## Screening of crystals that contain beryllium for a chosen formation energy

This section looks among 9 crystals that contain beryllium for one whose formation energy lies within 0.090 eV/atom of -0.872 eV/atom. Each candidate was calculated in turn with SevenNet-0 in SevenNet. The mean atomic mass of each candidate is already known and is listed below.

```
candidate,mean atomic mass (u)
BeO (P4_2/mnm),12.5
BeSe (wurtzite),44.0
BeO (wurtzite),12.5
BeS (wurtzite),20.5
BeTe (wurtzite),68.3
Li2Be2CS (P4mm),12.7
ZnBe3SeO3 (Pm),27.4
CaBe3O4 (Amm2),16.4
ZnBeS2 (I-42d),34.6
```

Earlier results show a tendency among crystals that contain beryllium: a higher mean atomic mass mostly goes with a higher formation energy. This served as a guide for the choice.

I began with CaBe3O4, which gave -2.511 eV/atom. To bring the value up, I chose BeSe, whose mean atomic mass is higher at 44.0 u. Its result was -0.812 eV/atom. With this result inside the tolerance, this crystal is the one sought, found after two runs.